Selecting from point defects in crystals that contain silicon by substitution energy

This search identifies, among 14 point defects in crystals that contain silicon, a crystal whose substitution energy equals −0.423 eV within 0.100 eV, calculating one candidate at a time (PET-MAD-S 1.6, UPET). Previously calculated changes in volume per atom of the candidates are given below.

| candidate | crystal structure | defect | change in volume (%) |
|---|---|---|---|
| AlCo2Si2 | P-3m1 | Ga-doped, cell of 45 atoms | 0.571 |
| CoPtSi2 | Pmn2_1 | Ga-doped, cell of 32 atoms | 0.202 |
| LaRuSi | P4/nmm | Ge-doped, cell of 24 atoms | 0.375 |
| Si4GeSn2C5 | Pm | In-doped, cell of 24 atoms | −0.296 |
| WSi2 | P6_222 | Sb-doped, cell of 27 atoms | 2.896 |
| SiGe | Pm | Bi-doped, cell of 24 atoms | 3.732 |
| TiSi | Cmmm | Hf-doped, cell of 32 atoms | 1.194 |
| CaSi | Cmcm | Ge-doped, cell of 32 atoms | 0.254 |
| Ti2PtIrSi4 | Pm | Hf-doped, cell of 32 atoms | 0.967 |
| HfTi2TaSi8 | Pm | Pb-doped, cell of 24 atoms | 6.128 |
| Ta2Si | I4/mcm | Ge-doped, cell of 24 atoms | 0.502 |
| SiGe3 | Cm | Bi-doped, cell of 36 atoms | 2.302 |
| Hf2MoSiC4 | P3m1 | N-doped, cell of 32 atoms | −0.242 |
| KLaSiS4 | P2_1/m | Ba-doped, cell of 28 atoms | 2.489 |

For point defects in crystals that contain silicon, earlier results link a larger change in volume per atom mostly to a higher substitution energy. This guides the selection.

The first candidate, Ge-doped LaRuSi, gives 0.247 eV. The value is too high. In-doped Si4GeSn2C5, with a smaller change in volume per atom (−0.296 %), gives −0.418 eV. With this result, the crystal matching −0.423 eV is found.